The task in this entry is to find, among 10 crystals of two elements, one whose volume per atom is 9.8 Å³ within 0.8 Å³. Each candidate is calculated separately with PBE in the unnamed plane-wave code.

Each candidate's mean atomic mass is given below. These values are known before the search starts.

```
candidate  structure  mean atomic mass (u)
LiBe2      CdI2 type                   8.3
BeH2            P4mm                   3.7
Be2Tl         I4/mmm                  74.1
Cu3O2          P-6m2                  44.5
AlO           P4/nmm                  21.5
ZnCl4         P6/mmm                  41.4
Al6O          I4/mmm                  25.4
As3Te         P6/mmm                  88.1
Ga2N           F-43m                  51.2
AlCu5          P-6m2                  57.5
```

Earlier results for crystals of two elements show that those with a higher mean atomic mass mostly have a larger volume per atom, and I use this to guide the choice. Beginning with Ga2N, I get 15.9 Å³. The value exceeds the target. Next comes ZnCl4, with a lower mean atomic mass of 41.4 u, and it gives 48.9 Å³. This goes against the rule: ZnCl4 lies further from the target than before. So mean atomic mass alone does not settle the matter, and I continue. Since the result lies above the target, I choose a candidate with a lower mean atomic mass. It is BeH2 (3.7 u), and the result is 6.8 Å³. Drawing a straight line through the two latest results, I expect the target at a mean atomic mass of roughly 6.4 u. Among those left, LiBe2, at 8.3 u, is nearest, and I obtain 9.4 Å³. This crystal meets the target of 9.8 Å³, so the search ends here.